Finding a wanted longitudinal speed of sound among crystals of space group C2 that contain phosphorus

The task is to find, among 9 crystals of space group C2 that contain phosphorus, a crystal with a longitudinal speed of sound of 6.38 km/s, within 0.07 km/s. Each candidate is calculated in turn with PET-OMat-S+D3(BJ) in UPET. The table below lists the volume per atom for every candidate, taken from earlier calculations.

| candidate | volume per atom (Å³) |
|---|---|
| Hf3Si3P8 | 19.26 |
| Cd2Sn2AsP3 | 25.96 |
| Cd2Ge2AsP3 | 22.95 |
| TaNbP2 | 15.54 |
| In5As3P2 | 27.32 |
| Cd2As3P | 24.08 |
| Cd2AsP3 | 22.59 |
| AlGa2In2P5 | 22.21 |
| Ga2In3P5 | 23.23 |

Earlier results for crystals of space group C2 that contain phosphorus show that those with a larger volume per atom mostly have a lower longitudinal speed of sound. We use this to guide the choice.

We start with Cd2Sn2AsP3, whose longitudinal speed of sound comes out as 4.39 km/s.

Too low. We move to Hf3Si3P8, whose volume per atom is smaller at 19.26 Å³, and get 4.85 km/s.

Since the result is below the target, we pick a crystal with a smaller volume per atom, namely TaNbP2 (15.54 Å³). It gives 6.39 km/s.

That meets the target of 6.38 km/s, and this crystal is the one we were after.